Target: a mean nearest-neighbour distance of 2.278 Å (within 0.002 Å) for BaTiSO2 (P4/mmm). The pressure is varied and each setting is calculated with PBEsol in GPAW. Calculations are available only at 0, 2.5, 5 and 7.5 GPa.

Starting at 7.5 GPa, the run gives 2.241 Å. The last result is too low. As pressure usually brings the atoms closer together, the next candidate is 5 GPa, whose run gives 2.253 Å. By linear estimate from the last two runs, the target lies near -0.2 GPa. The run at 0 GPa, the closest setting available, gives 2.279 Å. This satisfies the tolerance. No more settings are tried.